## Density of Ge5TeSe4 (C2/m) as a function of pressure

This section determines the pressure at which the density of Ge5TeSe4 (C2/m) reaches 6.09 g/cm³, within 0.01 g/cm³. The question is answered by calculations with LDA in SIESTA. The set of permitted settings comprises 0, 0.5, 1, 1.5 and 2 GPa and nothing beyond these.

A first calculation is carried out at 0 GPa and returns 5.97 g/cm³. The result so far is too low. The relation that pressure raises the density determines the side on which the search continues, and the calculation at 0.5 GPa yields 6.01 g/cm³. A straight line through the last two runs reaches the target at about 1.50 GPa. The nearest available setting is 1.5 GPa, which gives 6.09 g/cm³. This value lies within the tolerance, and the search concludes.